Finding the biaxial strain in its plane that gives WS2 (single layer) the minimum direct gap we want

The question here is simple: which biaxial strain in its plane gives WS2 (single layer) a minimum direct gap of 1.62 eV, to within 0.03 eV? We answer it step by step with PBE calculations in FLEUR MaX-R8.1. These calculations start from crystal structures that had been relaxed with another method, namely PBEsol. We are limited to a fixed set of settings here, namely 0, +1.2, +2.4 and +4.8 %, so no other values can be chosen.

At 0 %, the first run comes out at 1.96 eV. Our first run sat at one end of the range of settings, and the value it gave was too high. The only way forward is towards the other end, so we try +2.4 % next and obtain 1.64 eV. That is close enough to the target of 1.62 eV, and we can stop.